Among 12 crystals that contain oxygen, the aim was to find one whose density is 2.302 g/cm³, give or take 0.100 g/cm³. Each candidate was calculated in turn with rSCAN, using GPAW.

We already have the mean atomic mass for all of them, as listed here.

| candidate | mean atomic mass (u) |
|---|---|
| BaPbO3 (cubic perovskite) | 78.5 |
| TiO2 (P3_121) | 26.6 |
| LuYSi2O7 (C2) | 39.3 |
| GeSnO4 (Cmmm) | 42.6 |
| Ba3PbO (Pm-3m) | 127.0 |
| ScAlCu2O4 (P-3m1) | 32.9 |
| HfO2 (fluorite) | 70.2 |
| SrZrAl2O6 (I-42m) | 32.9 |
| Ba2ZrTiO6 (P4mm) | 51.0 |
| CdO (rock salt) | 64.2 |
| AlInCu2O4 (P-3m1) | 41.6 |
| LaScNb2O8 (I-4) | 41.5 |

Earlier results for crystals that contain oxygen show that those with a higher mean atomic mass mostly have a higher density, and I used that to guide the choice.

The search began with CdO, giving 8.208 g/cm³. Too high, so I moved to a crystal with a lower mean atomic mass, namely TiO2 (26.6 u), which gave 2.248 g/cm³. This crystal fits the target, so no further candidates needed checking.